Using r2SCAN in VASP, candidates from 13 films that contain lead are calculated one after the other until one has a band gap within 0.10 eV of 1.34 eV. Previous calculations give these mean nearest-neighbour distances for the candidates.

```
candidate          crystal structure    film  mean nearest-neighbour distance (Å)
Pb4Te2SeS(010)                  C2/m  11.0 Å                                2.946
MgPb3S4(10-10)                  R-3m   5.8 Å                                2.585
SnPb4Se3S2(11-20)               R-3m   6.4 Å                                2.742
PbS(110)                   rock salt   6.3 Å                                2.903
PbSO3(010)                    P2_1/m  10.6 Å                                1.717
SnPbTeSe(11-20)                  R3m   4.4 Å                                2.827
Pb5Se2S3(11-20)                 R-3m   8.5 Å                                2.774
K2PbPCl(100)                    Cmmm   9.8 Å                                2.916
ZnPbSeS(10-10)                P6_3mc   3.4 Å                                2.445
SnPbTe2(110)                  P4/mmm  12.7 Å                                2.996
PbF2(010)                       Pnma   5.8 Å                                2.375
LiGaPb2O6(10-10)               P-31m   4.7 Å                                1.976
CdPb4Te4S(11-20)                 R3m   6.6 Å                                2.854
```

Within films that contain lead, earlier results mostly pair a larger mean nearest-neighbour distance with a smaller band gap. The selection follows this.

A first calculation on Pb5Se2S3(11-20) returns 1.51 eV.

The result lies above the target, so the search moves to a larger mean nearest-neighbour distance. SnPbTeSe(11-20), at 2.827 Å, gives 1.36 eV.

That matches the target within tolerance, and the search ends with this crystal.